# Searching crystals of space group C2/c for a target band gap

Using VASP 6.6.1 at the PBEsol level, we looked for a crystal among 16 crystals of space group C2/c whose band gap is 3.484 eV, within 0.200 eV, one calculation at a time. From earlier calculations, the candidates have the following formation energies:

| candidate | formation energy (eV/atom) |
|---|---|
| KMnSe2 | -0.732 |
| AuPt3 | 0.047 |
| Sc2GeO5 | -2.975 |
| LaScHf2O7 | -3.483 |
| NiSi | -0.419 |
| MgTi2ZnO6 | -2.684 |
| Ta3NbN4 | -1.298 |
| Cd2HgF6 | -1.919 |
| SrC2S2N2 | -0.473 |
| ZrSiGe | -0.641 |
| SrSe2C2N2 | -0.301 |
| GdNbSe4 | -1.114 |
| AlInSe2 | -0.644 |
| Al2Si2O7 | -2.989 |
| CaSn2O5 | -2.030 |
| YScSi2O7 | -3.290 |

Going by earlier results for crystals of space group C2/c, candidates with a higher formation energy should mostly have a smaller band gap, so the choice is made on that basis.

Starting with GdNbSe4, we obtain 0.000 eV. The value is too low, so the next candidate, YScSi2O7, has a lower formation energy (-3.290 eV/atom). It yields 4.497 eV. From the last two runs, a linear estimate points to a formation energy of about -2.800 eV/atom. MgTi2ZnO6, with -2.684 eV/atom, is closest among the rest and yields 3.455 eV. This crystal matches the target of 3.484 eV, and the search stops.